# Selecting from crystals of two elements by minimum direct gap

The search covers 11 crystals of two elements and looks for a minimum direct gap of 0.79 eV, allowing 0.10 eV. Candidates are calculated singly with PBE, using GPAW 26.7.0.

For each candidate, the formation energy is known from previous calculations. The values are as follows.

```
candidate,structure,formation energy (eV/atom)
GeO2,I4_1/amd,-1.55
GeO2,P4_32_12,-1.57
CuCl,rock salt,-0.24
Si11Sn,C2,0.04
BeO,wurtzite,-2.70
SiGe2,I-4m2,0.03
Si5Ge,I-4m2,0.01
Si5Ge3,P-43m,0.03
Si3Sn,Pmn2_1,0.11
PtF4,Fdd2,-1.25
Al2Se3,Cc,-0.84
```

Earlier results for crystals of two elements indicate that a higher formation energy mostly goes with a smaller minimum direct gap, and the workflow uses this to choose among the candidates.

For BeO, the first crystal calculated, the minimum direct gap is 7.28 eV. Since the result lies above the target, a crystal with a higher formation energy is taken next: Si3Sn, at 0.11 eV/atom, which gives 0.23 eV. A straight line through the last two results puts the target at a formation energy of about -0.11 eV/atom. Of the remaining candidates, Si5Ge comes closest with 0.01 eV/atom, and it gives 0.62 eV. The result falls short of the target, so the search moves to CuCl, whose formation energy of -0.24 eV/atom is lower. It gives 1.74 eV. The search finishes without success after four runs. The computed values, read together with the selection rule, narrow the expected formation energy to the range from -0.24 eV/atom to 0.01 eV/atom, and no candidate that has not yet been run lies within it. The closest of the completed calculations was for Si5Ge, which gave 0.62 eV.